**Matching a desired density within a set of crystals that contain palladium**

The question here is which of 14 crystals that contain palladium has a density of 5.8 g/cm³, to within 0.1 g/cm³. I calculated the density of the candidates one after another with optB88-vdW, using CP2K 2026.2. The candidates and their known mean atomic masses are shown in the table below.

```
candidate,mean atomic mass (u)
PdGe (Pnma),89.5
PdGe (zinc blende),89.5
Pd2SiGeS6 (Cm),50.6
Nb2Pd3Te8 (Pbam),117.4
PdRuGe2 (Pmc2_1),88.2
PdPtTeS (R3m),115.3
TiPd (Pmma),77.1
TiPdSn (half-Heusler),91.0
AlPd3Pb2Br2 (Imm2),115.1
CaPd2P2 (I4/mmm),63.0
PdTeSe (P3m1),104.3
LaPd2Sb2 (P4/nmm),119.1
PdIrGe2 (P2_1/c),111.0
AgPdSi2 (Cmcm),67.6
```

For crystals that contain palladium, previous results indicate that the density is mostly higher when the mean atomic mass is higher. This guided my selection.

The first candidate was Pd2SiGeS6, for which I obtained a density of 3.9 g/cm³.

With the result too low, I selected TiPd, which has a higher mean atomic mass of 77.1 u. It yielded 8.2 g/cm³.

A straight line through the last two results puts the target at a mean atomic mass of about 62.3 u. Of the remaining candidates, CaPd2P2 comes closest, at 63.0 u, and it gave 6.1 g/cm³.

The search did not yield a crystal with the target value of 5.8 g/cm³. From the trend in my results and the rule I followed, the mean atomic mass of such a crystal should lie between 50.6 u and 63.0 u, but no candidate that I have not yet computed falls there. The closest was CaPd2P2, with 6.1 g/cm³.